The question is which of 13 crystals that contain chlorine reaches a density of 4.124 g/cm³ within 0.100 g/cm³. Each candidate gets its own SevenNet-l3i5+D3(BJ) calculation in SevenNet 0.13.0.

Each candidate is listed with its mean atomic mass, known beforehand.

```
candidate  structure  mean atomic mass (u)
CdGeCl6           R3                 49.72
BaClF         P4/nmm                 63.93
MgCdCl4         C2/m                 46.42
Re3Se4Cl         P-1                113.75
KNbCl6         F-43m                 43.09
CsRbClF         P4mm                 68.21
CuTe2Cl       P2_1/c                 88.55
Rb2KAsCl6      Fm-3m                 49.77
AgBiTeCl2       Cmcm                103.07
KCdCClO3       P-6m2                 35.28
CdBrCl          Pmm2                 75.92
CuAgCl2         P3m1                 60.58
Cs3MgCl5      I4/mcm                 66.70
```

The choice is guided by earlier results for crystals that contain chlorine, where a higher mean atomic mass has mostly come with a higher density. My first calculation is for AgBiTeCl2. The result is 6.148 g/cm³. To bring the value down I go to a lower mean atomic mass: CdBrCl at 75.92 u gives 4.076 g/cm³. The result is close enough to 4.124 g/cm³, which makes this the crystal I was after.